Among 9 crystals of space group P4/nmm, we look for one with an electronic permittivity of 2.9, within 0.1. Each candidate is calculated in turn with PBE in VASP 6.6.1.

Known from earlier work, the minimum direct gap of each candidate is shown below.

| candidate | minimum direct gap (eV) |
|---|---|
| SrBrF | 4.990 |
| MgSnO2 | 2.192 |
| LaOF | 4.705 |
| LaClO | 4.099 |
| NaLaSO | 3.144 |
| YClO | 5.125 |
| BaClF | 5.444 |
| LiLaSO | 3.174 |
| CsNaS | 2.513 |

Within crystals of space group P4/nmm, earlier results link a larger minimum direct gap to a lower electronic permittivity in most cases. This points the search to the next candidate.

Starting with NaLaSO, we obtain an electronic permittivity of 4.9. Since the value exceeds the target, BaClF follows, with a larger minimum direct gap of 5.444 eV. It yields 2.9. Its value matches the target of 2.9 within the tolerance, so this is the crystal the search looked for.